The candidates are 12 crystals that contain germanium. The goal is a shear modulus of 109.8 GPa, within 3.0 GPa. We calculate the shear modulus of one candidate after another, with PBEsol in VASP.

We already have the formation energy of each candidate from earlier calculations. They are listed below.

| candidate | structure | formation energy (eV/atom) |
|---|---|---|
| Hf2SiGeO8 | Cmmm | −2.8552 |
| SiGeSn2O8 | Immm | −1.9496 |
| V4Co4Si3Ge | P-43m | −0.5716 |
| TaNbGe | P3m1 | 0.0139 |
| RuGeO4 | Cmmm | −1.3668 |
| TaWGe | I4mm | 0.0118 |
| BeGeAsP | I2_12_12_1 | −0.2093 |
| MgGeN2 | I-42d | −0.6974 |
| Ge2N2O | Cmc2_1 | −0.6709 |
| Ni3Ge2 | P-6m2 | −0.3253 |
| GeSn2Te4 | C2/m | −0.1497 |
| SrCuPdGe2 | I-4m2 | −0.5572 |

Earlier results for crystals that contain germanium show that a higher formation energy mostly goes with a lower shear modulus. We use this to choose.

Start with SrCuPdGe2. The result is 36.1 GPa. That is too low. So a crystal with a lower formation energy is next: SiGeSn2O8, with −1.9496 eV/atom. It gives 113.8 GPa. The result is above the target. We pick a crystal with a higher formation energy. This is RuGeO4, at −1.3668 eV/atom. It gives 111.2 GPa. This meets the target. RuGeO4 has 111.2 GPa.